Here I looked for the biaxial strain in the (001) plane that gives SiGeN2O (Cm) a band gap of 3.961 eV, allowing a deviation of 0.020 eV. All runs used PBEsol in GPAW. Since the calculations can only be done at -3.6, -2.4, -1.2 and 0 %, the question really comes down to which of these settings gets closest.

I started at 0 %, which gives 3.630 eV.

Starting at an extreme setting has a useful consequence here: the value was too low, so every remaining candidate lies on the same side. The next run used -1.2 % and returned 3.778 eV.

The last two points, joined by a straight line, hit the target at about -2.7 %. The nearest setting to that is -2.4 %, which comes out at 3.910 eV.

Still not there, although the change went the right way. The next setting is -3.6 %, further on, and it gives 4.025 eV.

Neither -3.6 % nor -2.4 % gives a value within the tolerance, although the target of 3.961 eV lies between their results and they are adjacent settings. The closest is -2.4 %, with 3.910 eV. A linear estimate places the target at about -2.9 %.